## Biaxial strain in the (001) plane and the density of Ba2IrO4 (I4/mmm)

This section determines, by MS-B86bl calculations in VASP 6.6.1, the biaxial strain in the (001) plane for which the density of Ba2IrO4 (I4/mmm) is 7.948 g/cm³, within 0.020 g/cm³. Results may be obtained at -1, 0, +1 and +2 %, but not at intermediate or other settings.

The first run, at 0 %, gives 8.061 g/cm³. At this stage the result was too high. It is known that stretching a crystal usually lowers its density. Accordingly, the search moved to +1 %, where the calculated value was 7.953 g/cm³. This result lies within the tolerance, and the search ended.